Searching among crystals that contain nitrogen for a target density

To find which of 10 crystals that contain nitrogen reaches a density of 5.643 g/cm³ within 0.300 g/cm³, the candidates are calculated one by one with PET-OMAD-S in UPET 0.3.1.

The mean atomic mass is already known for every candidate and is listed below.

<table>
<tr><th>candidate</th><th>structure</th><th>mean atomic mass (u)</th></tr>
<tr><td>AlGaInN3</td><td>Cm</td><td>42.3</td></tr>
<tr><td>ZrSiGeN4</td><td>I2_12_12_1</td><td>35.4</td></tr>
<tr><td>TaMo2CN2</td><td>P-6m2</td><td>68.8</td></tr>
<tr><td>Zr3CN</td><td>R3m</td><td>59.9</td></tr>
<tr><td>Al4In6As2P7N</td><td>Pm</td><td>58.9</td></tr>
<tr><td>Hf2TiN3</td><td>C2/m</td><td>74.5</td></tr>
<tr><td>HfTi3CN3</td><td>Pm-3m</td><td>47.0</td></tr>
<tr><td>In3B2N5</td><td>R3m</td><td>43.6</td></tr>
<tr><td>Si5GeN8</td><td>I-4</td><td>23.2</td></tr>
<tr><td>TaNb3N4</td><td>C2</td><td>64.5</td></tr>
</table>

Earlier results for crystals that contain nitrogen show that those with a higher mean atomic mass mostly have a higher density. This guides the choice among the candidates.

First, ZrSiGeN4 is calculated, giving a density of 5.312 g/cm³. To bring the value up, the next candidate is AlGaInN3, whose mean atomic mass is higher at 42.3 u. The result is 5.665 g/cm³. Here the tolerance is met, and this crystal is the one that was looked for.